# How the change in volume per atom of Rb3Na2Br5 (I4/mmm) depends on pressure: status of the search

I am looking for the pressure at which the change in volume per atom of Rb3Na2Br5 (I4/mmm) comes to −17.699 % (within 0.800 %), using PBE in the unnamed plane-wave code. Runs are possible only at 2, 4, 6 and 8 GPa, so the answer has to come from these settings.

I started at 2 GPa, which gives −11.013 %. Since the first value, taken at one end of the available settings, was too high, the remaining candidates all lie on a single side. Next comes 4 GPa, and it gives −17.773 %. This is within the tolerance, so I stopped the search after two runs.